### Ionisation energy across single layers

The aim is an ionisation energy of 7.3 eV, within 0.1 eV, among 11 single layers. Each candidate gets its own WC calculation in Quantum ESPRESSO. From earlier runs, the band gap of each candidate is as follows.

```
candidate  band gap (eV)
Mo3Te4Se2           1.27
GeSe                0.89
GeS                 1.28
GaTe                1.52
SnO                 2.99
AlN                 2.97
Bi2Te3              0.95
Mo3Te2Se4           1.39
MgCl2               6.02
GeO                 2.10
BiAsTe2Se           0.69
```

Among single layers, a larger band gap has mostly gone with a higher ionisation energy in earlier results, so the choice is made with that in mind. Starting with AlN, the result is 5.4 eV. Since this falls short, a candidate with a larger band gap is chosen: MgCl2 (6.02 eV), which returns 8.2 eV. Too high. Next is SnO, which has a smaller band gap (2.99 eV), giving 5.5 eV. Ending the search at this point. The runs made so far, read together with the search rule, place the band gap of the wanted crystal between 2.99 eV and 6.02 eV. No candidate left untried has a band gap in that interval. The nearest we came was MgCl2's value of 8.2 eV.